Status of the search among films with (110) faces that contain palladium for a wanted maximum atomic spin moment

The task is to find, among 14 films with (110) faces that contain palladium, a crystal whose maximum atomic spin moment is 2.09 μB to within 0.07 μB. Each candidate is calculated separately using VASP 6.6.1 with PBEsol.

The table below gives the mean nearest-neighbour distance of each candidate, as known from earlier calculations.

| candidate | crystal structure | film | mean nearest-neighbour distance (Å) |
|---|---|---|---|
| CoNiPdPt(110) | P4mm | 5.6 Å | 2.5493 |
| Co3Pd2(110) | I4/mmm | 5.5 Å | 2.4468 |
| FePdRh2(110) | – | 8 Å, Fe at the surface | 2.5688 |
| FePd(110) | P4/mmm | 5.7 Å | 2.5913 |
| MnCoNiPd(110) | Pmm2 | 6.3 Å | 2.4420 |
| Fe2PdRu(110) | P4/mmm | 6.3 Å | 2.5076 |
| Fe2CoPd(110) | P4/mmm | 7.6 Å | 2.4232 |
| CoNiPd2(110) | Pmm2 | 4.3 Å | 2.4393 |
| Fe2PdPt(110) | Pmmm | 6.5 Å | 2.5945 |
| Ni3Pd(110) | Pmmm | 4.1 Å | 2.4292 |
| Mn2CoPd(110) | P4/mmm | 6.2 Å | 2.4630 |
| Co5Pd(110) | P4/mmm | 3.6 Å | 2.3309 |
| Co3PdPt2(110) | – | 11 Å, Pd at the surface | 2.5400 |
| Co2Pd(110) | I4/mmm | 5.5 Å | 2.4077 |

I used a trend from earlier results for films with (110) faces that contain palladium. Those with a larger mean nearest-neighbour distance mostly also have a larger maximum atomic spin moment. I started with Co3PdPt2(110). Its maximum atomic spin moment comes out as 2.01 μB. The value is too low. So the next pick is CoNiPdPt(110), whose mean nearest-neighbour distance is larger, at 2.5493 Å. It gives 2.06 μB. This is the crystal I was looking for, so the search ends after two runs.